The task here is to find the pressure at which Ca3WO6 (R-3) has a volume per atom of 13.31 Å³, allowing 0.07 Å³ either way. The calculations use PBEsol in VASP 6.6.1. For this question, I am limited to 0, 4, 8 and 16 GPa.

The first run, at 0 GPa, gives 13.77 Å³. My result is too high at this point. Since pressure lowers the volume per atom, the next setting should be 4 GPa. It gives 13.34 Å³. This result lies within the tolerance of the target value, so no further run is needed.